**Finding the biaxial strain in the (110) plane that gives SiC (zinc blende) its target mean nearest-neighbour distance**

The question for SiC (zinc blende) is at which biaxial strain in the (110) plane its mean nearest-neighbour distance reaches 1.845 Å, within 0.004 Å. We answer it with PBE+D4 calculations in CP2K 2026.2. Keep in mind that the calculations can only be done at -3, -1.5, 0, +1.5 and +3 %.

We start at 0 % and get 1.880 Å. So far the result is too high. We know that stretching a crystal usually moves its atoms apart, so that points to -1.5 % as the next setting. It gives 1.857 Å. Right direction, not enough distance. The next run is further on, at -3 %, and gives 1.836 Å. The search ends without a match. -3 % and -1.5 % are neighbouring settings whose results bracket 1.845 Å, yet both miss the tolerance. Best available: -3 %, with 1.836 Å. Interpolating linearly between them gives about -2.4 %.